Target mean nearest-neighbour distance of LiBiBr4 (single layer) and the corresponding biaxial strain in its plane

At what biaxial strain in its plane does LiBiBr4 (single layer) have a mean nearest-neighbour distance of 2.793 Å, within 0.001 Å? This is determined by calculation, using PBEsol in Quantum ESPRESSO 7.5. For this study, calculations are possible at -0.5, 0, +0.5 and +1 % and at no other setting.

Starting at 0 %, the value obtained is 2.779 Å. It is known that stretching a crystal usually moves its atoms apart. As the present value is too low, the next run uses +1 %, which returns 2.793 Å. That is close enough to the target, and the search stops at this point.